In this exercise, the density of 12 crystals that contain fluorine is calculated one at a time with optB88-vdW in CP2K 2026.2 until one comes within 0.20 g/cm³ of 2.89 g/cm³.

Each candidate's mean atomic mass is given below. It does not need to be calculated:

```
candidate,mean atomic mass (u)
Sn2NF (Pmn2_1),67.6
PdF2 (rutile),48.1
AuBiNF (P3m1),109.7
K2NaInF6 (Fm-3m),33.0
AuF (rock salt),108.0
Sr2Ti2Sb2OF2 (I4/mmm),63.2
NaLiMg2F6 (Amm2),19.3
AlCuPt2F12 (P-1),44.3
Cd3Br2Cl2F2 (Fmmm),67.3
Y2CF (R-3m),52.2
TiBr2F2 (Cmmm),49.1
CsHgF3 (cubic perovskite),78.1
```

Among crystals that contain fluorine, earlier results show that a higher mean atomic mass mostly goes with a higher density. We use this to choose the next candidate. We start with Y2CF. Its density comes out as 5.35 g/cm³. Too high. A lower mean atomic mass is needed, so NaLiMg2F6 (19.3 u) is next, giving 2.97 g/cm³. Since the result lies within the tolerance, the search is over and this crystal is the one sought.